To find a crystal with a band gap of 5.7 eV within 0.2 eV among 10 crystals that contain nitrogen, candidates are calculated one after another with HSE06 in VASP. All structures were first relaxed with PBEsol and then used for these calculations. The table gives the known mean atomic mass of every candidate.

```
candidate,mean atomic mass (u)
Hf2VN3 (P2/m),75
AgHg2N (P4/mmm),131
HfTiN2F2 (P-4m2),49
ZnSnN2 (R3m),53
GaAl3N4 (P3m1),26
Si3N4 (P6_3/m),20
YScGaN3 (Imm2),41
AlIn3SbN3 (Pmm2),67
WN (wurtzite),99
ScGaN2O8 (P-4),23
```

The choice is guided by earlier results for crystals that contain nitrogen: in these, a higher mean atomic mass mostly comes with a smaller band gap.

First, ZnSnN2 is calculated, giving a band gap of 0.0 eV.

The value is too low, which points to a lower mean atomic mass. The next candidate, Si3N4 at 20 u, gives 5.8 eV.

This crystal is the one sought, which ends the search after two runs.